The task is to locate the share of S replaced by Se for which the lattice parameter c of SiS2 (CdI2 type) equals 6.2517 Å, with a tolerance of 0.0100 Å. All runs use HSE06+D3 in VASP. Because the runs were restricted to 0, 25, 50, 87.5 and 100 %, intermediate settings are not considered here.

The search begins at 87.5 %, where the result is 6.2318 Å. With the result below the target and no direction yet known, a second run at 50 % is needed. It gives 6.1633 Å.

From a straight line through the latest two points, the target is expected at about 98 %. The next run therefore uses 100 %, the closest available setting, and yields 6.2577 Å. Since the target of 6.2517 Å is met within the tolerance, the search stops here.